Calculations at the PBE level with the unnamed code were used to find the biaxial strain in the (0001) plane for which the density of LaGaO3 (R-3c) equals 7.116 g/cm³ to within 0.020 g/cm³. Runs can be performed only at the settings -1.2, 0, +1.2 and +2.4 %, and no intermediate values are accessible.

A value of 7.006 g/cm³ resulted from the initial run at 0 %. The value obtained so far was too low. Since stretching a crystal usually lowers its density, the search moved to -1.2 %, which gave 7.121 g/cm³. This is within the tolerance, and the search was therefore ended. Interpolation between the runs places a value of exactly 7.116 g/cm³ at about -1.15 %.